At which biaxial strain in the (0001) plane does TiAl (WC type) reach a density of 3.62 g/cm³, within 0.01 g/cm³? Runs with LAK in VASP answer this. We can compute at -1, 0, +1 and +2 %, and at no setting in between.

The first calculation, at 0 %, returns 3.67 g/cm³. As stretching a crystal usually lowers its density, a value that is too high calls for a step toward +2 %. That run gives 3.58 g/cm³.

The last two runs put the target at about +1.1 % on a straight line. The closest setting, +1 %, gives 3.62 g/cm³. Close enough to the target of 3.62 g/cm³. Search finished.